### Crystals that contain arsenic: picking a crystal with the desired minimum direct gap

The question is which of these 14 crystals that contain arsenic has a minimum direct gap of 1.39 eV, within 0.07 eV. The minimum direct gap is calculated with r2SCANh in VASP 6.6.1, one candidate at a time. All geometries come from an earlier relaxation with PBEsol.

Here is the mean atomic mass for all candidates, which was known beforehand.

\begin{tabular}{lrr}
\hline
candidate & structure & mean atomic mass (u) \\
\hline
InAs & wurtzite & 95 \\
BaMnAsF & P4/nmm & 72 \\
GaInAs2 & P3m1 & 84 \\
GaAs & zinc blende & 72 \\
BaCaLi2As2 & P-3m1 & 57 \\
Ca3SbAs & Pm-3m & 63 \\
Ga3SbAs2 & P3m1 & 80 \\
Al2GaSb2As & P3m1 & 74 \\
Au4AsF & P-43m & 147 \\
SrCd2As2 & P-3m1 & 92 \\
GaB2As3 & Imm2 & 53 \\
Al4As3P & Pmm2 & 45 \\
AlAs & wurtzite & 51 \\
SrAuAs & P6\_3/mmc & 120 \\
\hline
\end{tabular}

In earlier results for crystals that contain arsenic, the mean atomic mass and the minimum direct gap mostly move in opposite directions. A higher mean atomic mass therefore points to a smaller minimum direct gap, and that guides the choice.

First up is Ga3SbAs2. Its minimum direct gap comes out at 0.46 eV.

The result is below the target, so I moved to a crystal with a lower mean atomic mass, namely Al4As3P at 45 u. It gives 2.25 eV.

Drawing a straight line through the last two results gives a mean atomic mass of roughly 62 u. The closest remaining match is Ca3SbAs at 63 u, with a result of 1.42 eV.

That is within the tolerance, so this crystal is the one being looked for.